Tuning the density of AlInO3 (R3c) through the biaxial strain in the (0001) plane

The aim is to find the biaxial strain in the (0001) plane at which the density of AlInO3 (R3c) equals 5.86 g/cm³ to within 0.01 g/cm³. I use SevenNet-0 calculations carried out with SevenNet 0.13.0. The settings available to me were 0, +0.75, +1.5 and +2.25 %, and I have no results in between.

I start at 0 % and obtain 5.97 g/cm³. At this point my result was too high. It is known that stretching a crystal usually lowers its density, so the next setting I chose was +0.75 %, and it yielded 5.92 g/cm³.

A straight line through the last two runs reaches the target at about +1.65 %. The nearest available setting is +1.5 %, which gives 5.86 g/cm³. The result agrees with 5.86 g/cm³ within the tolerance, which concluded the search. In total I made three runs.

The table below lists all runs described above, in the order in which I performed them.

```json
[
  {"strain (%)": 0, "density (g/cm³)": 5.97},
  {"strain (%)": 0.75, "density (g/cm³)": 5.92},
  {"strain (%)": 1.5, "density (g/cm³)": 5.86}
]
```